For Ti2ZnGeO6 (R3), we search for the biaxial strain in the (0001) plane that brings the effective hole mass to 3.93 mₑ, allowing a deviation of 0.06 mₑ. All runs use PBE in the unnamed code. Only the following settings are available for runs: -3, -2, -1 and 0 %.

A first calculation at 0 % yields 4.51 mₑ.

The result at the extreme setting exceeds the target, which leaves settings on a single side. Of these, -2 % is the next to run, and it returns 3.90 mₑ.

The value falls within the tolerance, so no further runs are needed. In all, the search took two runs.

For the exact value of 3.93 mₑ, interpolation between the runs gives a setting of about -1.90 %.